**Matching a prescribed surface energy within films that contain indium**

Which of 13 films that contain indium has a surface energy of 1.44 J/m², to within 0.08 J/m²? The surface energy is obtained candidate by candidate from r2SCAN+D3(BJ)-ATM calculations in the unnamed code. Earlier calculations give the mean nearest-neighbour distance of each candidate, as listed in the following table.

```
candidate        crystal structure    film  mean nearest-neighbour distance (Å)
Al2GaInN4(100)                 I-4   4.6 Å                                1.805
ScIn2Cu3O6(010)               C2/m  14.8 Å                                1.895
InAgSe2(110)                 I-42d   8.6 Å                                2.561
Sc3InN4(110)                P4/mmm  11.4 Å                                2.211
GaIn4P5(11-20)                 R3m   4.1 Å                                2.427
Ga2InAs3(100)                 Imm2   8.2 Å                                2.463
In2O3(010)                    Pbcn   5.5 Å                                2.079
ScInN2(110)                 P4/mmm   9.2 Å                                2.222
AlGa4InN6(010)                  Cm   9.8 Å                                1.898
In4AsP3(11-20)                P3m1   6.3 Å                                2.538
YScInN3(010)                  Imm2   9.5 Å                                2.267
GaInF6(11-20)                  R-3   5.2 Å                                1.856
Y2ScInN4(010)                 C2/m   5.0 Å                                2.188
```

For films that contain indium, previous results show a lower surface energy in most cases where the mean nearest-neighbour distance is larger. This relation directs the search. Y2ScInN4(010) is taken first and gives 2.68 J/m². The value lies above the target. The search therefore moves to InAgSe2(110), with a larger mean nearest-neighbour distance of 2.561 Å, and obtains 0.44 J/m². By a linear estimate, the target corresponds to a mean nearest-neighbour distance of about 2.394 Å. GaIn4P5(11-20), whose mean nearest-neighbour distance of 2.427 Å is nearest among the remaining candidates, yields 0.68 J/m². A result below the target calls for a crystal with a smaller mean nearest-neighbour distance. The next candidate, Sc3InN4(110) (2.211 Å), gives 1.42 J/m². The result matches the target of 1.44 J/m² within the tolerance, so this is the crystal that was looked for.